The question was which biaxial strain in the (0001) plane brings the volume per atom of SnSiO4 (P312) to 19.97 Å³, give or take 0.09 Å³. I answered it with PBEsol runs in VASP. We can only run it at -3, -1.5, 0, +1.5 and +3 %.

I began with a run at 0 %. It came out at 19.54 Å³. We are too low at this point. It is known that stretching a crystal usually gives it more volume. That points to +3 %, which gives 20.37 Å³. A straight line through the two latest results hits the target near +1.6 %. The nearest setting is +1.5 %, and there the result was 19.95 Å³. This lies within the tolerance of the target. The search took three runs.